**Tuning the mean nearest-neighbour distance of AlIr (CsCl type) by pressure**

The target is a mean nearest-neighbour distance of 2.5731 Å for AlIr (CsCl type), with a tolerance of 0.0020 Å. The pressure is varied between runs, each calculated with PET-MAD-S 1.6 in UPET. At settings other than 0, 2, 4, 6 and 8 GPa, no runs could be done.

The search begins at 0 GPa, where the result is 2.5961 Å. The current result is too high, and pressure usually brings the atoms closer together. This fixes the side on which the next setting is chosen. At 4 GPa the calculation gives 2.5796 Å. Drawing a straight line through the two most recent results gives an estimate of about 5.6 GPa. At the nearest available setting, 6 GPa, the value is 2.5718 Å. The result therefore agrees with the target of 2.5731 Å within the tolerance, and no further run is needed.